The aim is to find the pressure at which NiAs (NiAs type) attains an entropy at 298 K of 31.2 J/(K·mol of atoms) (tolerance 0.1 J/(K·mol of atoms)). Calculations with PBEsol in VASP are used to answer this. Results can be obtained at 0, 2, 4 and 8 GPa. Intermediate or additional settings are not available.

The search begins at 4 GPa, which gives 32.2 J/(K·mol of atoms). Since the value is too high and the direction is not yet known, 0 GPa is tried next. The result is 33.3 J/(K·mol of atoms).

The straight line through the previous two results meets the target at about 7.6 GPa. Taking the nearest available setting, 8 GPa, the value obtained is 31.2 J/(K·mol of atoms). The target is thereby reached within the tolerance, which ends the search after a total of three runs.